## Controlling the density of ScIn3Fe2S8 (R-3m) by biaxial strain in the (0001) plane

At what biaxial strain in the (0001) plane does the density of ScIn3Fe2S8 (R-3m) reach 4.16 g/cm³ within 0.01 g/cm³? Runs with SevenNet-l3i5 in SevenNet settle this. Calculations are available only at -0.75, 0, +0.75 and +1.5 %, so the answer must be chosen from these settings.

At 0 %, the starting point, the result is 4.19 g/cm³. Because stretching a crystal usually lowers its density, a value that is too high calls for a move to +1.5 %. That setting gives 4.13 g/cm³. A linear estimate places the target at about +0.75 %. At +0.75 %, the nearest available setting, the result is 4.16 g/cm³. This agrees with the target of 4.16 g/cm³ within the tolerance, so the search ends after three runs.